For Hg2GeSnO5 (P3m1), the pressure is to be found at which the density equals 8.85 g/cm³ within 0.03 g/cm³. To this end, a series of calculations is performed in VASP with r2SCAN+D3(BJ). Runs were possible at 0, 1.5, 3 and 4.5 GPa only, and the discussion below is confined to these settings.

A first run is made at 0 GPa, yielding 8.55 g/cm³. At 1.5 GPa, the calculation gives 8.85 g/cm³. This setting was selected because the preceding value was too low and because pressure raises the density. As this value is within the tolerance of the target, the search is concluded, having required two runs in total.